Searching crystals that contain tungsten for a wanted formation energy

Which of 11 crystals that contain tungsten has a formation energy of -2.775 eV/atom, within 0.060 eV/atom? We calculate the formation energy with r2SCAN in VASP, one candidate at a time. Earlier calculations provide the following values of the mean nearest-neighbour distance for the candidates.

| candidate | structure | mean nearest-neighbour distance (Å) |
|---|---|---|
| TiRu5W4 | P4/mmm | 2.6896 |
| Ta2NbW3 | Cmmm | 2.7804 |
| WMo2N3 | Cmc2_1 | 2.1657 |
| ZrHfWC | P-6m2 | 2.4120 |
| TaW3Mo2 | Amm2 | 2.7376 |
| WSiGe | Cm | 2.6194 |
| Pt3W2Ge | Cm | 2.6628 |
| Sr4WMoO8 | Cmmm | 2.1246 |
| Co4CuIrWMo | Pm | 2.5009 |
| IrWO4 | I4_1md | 1.9620 |
| AlCu2W | P4/mmm | 2.5496 |

Earlier results for crystals that contain tungsten show that those with a larger mean nearest-neighbour distance mostly have a higher formation energy, and this guides the choice of the next candidate.

A first calculation for Ta2NbW3 yields -0.054 eV/atom. Too high, so we pick a crystal with a smaller mean nearest-neighbour distance, namely Sr4WMoO8 at 2.1246 Å. It yields -2.766 eV/atom. This crystal is therefore the one the search looks for.